# How the share of Sb replaced by As sets the density of AlGa4Sb5 (Imm2)

Here we want to know what share of Sb replaced by As brings the density of AlGa4Sb5 (Imm2) to 4.96 g/cm³, within a tolerance of 0.01 g/cm³. Each step is a calculation with r2SCAN using VASP. For this question, the allowed settings are 0, 40, 60, 80 and 100 %. A run at any other setting is not possible.

Starting at 80 %, the result is 5.05 g/cm³. Since the result is too high and a single run cannot show the direction, we try 40 % next, which gives 5.17 g/cm³. Because the last step took us away from the target, the next setting is 100 %, on the opposite side, giving 4.96 g/cm³. This result is close enough to the target of 4.96 g/cm³, and the search stops here after three runs.